The aim is to locate the thickness of a film with (110) faces for which MnNi (CsCl type) has a surface energy of 1.327 J/m², accurate to 0.020 J/m², and LAMMPS 22 Jul 2025 calculations at the MEAM level serve this purpose. Because runs can be performed only at 4.1, 8.1, 12.2 and 16.3 Å, the discussion that follows is confined to these settings.

At 8.1 Å, the initial calculation yields 1.187 J/m². The result falls short of the target, but one run alone does not reveal which way to move, so a further calculation at 16.3 Å follows and gives 0.901 J/m². Reversing direction after a step the wrong way, the search continues at 4.1 Å and obtains 1.329 J/m². With 1.329 J/m² at 4.1 Å, the target of 1.327 J/m² is met after three runs.

The following table gathers all of the runs just described, kept in their original sequence.

\begin{tabular}{lr}
\hline
thickness (Å) & surface energy (J/m²) \\
\hline
8.1 & 1.187 \\
16.3 & 0.901 \\
4.1 & 1.329 \\
\hline
\end{tabular}